Calculations with GPAW 26.7.0 at the r2SCAN level were used to find the thickness of a film with (11-20) faces for which the ionisation energy of HgCdTe2 (P3m1) lies within 0.01 eV of 5.60 eV. Only a fixed set of settings could be run, namely 4.6, 6.9, 9.2 and 11.5 Å.

I began at 11.5 Å, which gave 5.40 eV. At the extreme setting used first, the result came out too low. This left settings on one side only, and the following run, at 6.9 Å, gave 5.53 eV. The last step went the right way but not far enough, so I continued to 4.6 Å, which gave 5.60 eV. With this value inside the tolerance, I ended the search, having made three runs.